At what biaxial strain in the (001) plane does the density of states near the Fermi level of VPd3 (I4/mmm) come to 0.799 states/eV per atom, within 0.004 states/eV per atom? I answered this with revPBE calculations in SIESTA. The geometries come from an earlier relaxation with PBEsol. For this part of the report, the only settings that could be modelled were -2.4, -1.2, 0, +1.2 and +2.4 %.

The search began with a run at −1.2 %, giving 0.785 states/eV per atom. This is too low, and one run does not show which way to go, so a second run was made at +1.2 %. It gives 0.809 states/eV per atom. A straight line through the last two runs reaches the target at about +0.2 %. The nearest available setting is 0 %, which gives 0.796 states/eV per atom. This is close enough to 0.799 states/eV per atom to meet the tolerance, and so the search ended.